Our aim was to tune the thickness of a film with (11-20) faces until the mean nearest-neighbour distance of Si3C (R3m) came within 0.001 Å of 1.978 Å. All runs were done in VASP with PBEsol. The calculations could be done at 4.9, 6.6, 8.2 and 9.9 Å only.

The first run, at 8.2 Å, gives 1.995 Å.

The result is too high. With only one point the direction is unclear, so we checked 4.9 Å as well: 1.978 Å.

That lies within the tolerance of the target, so no more runs are needed.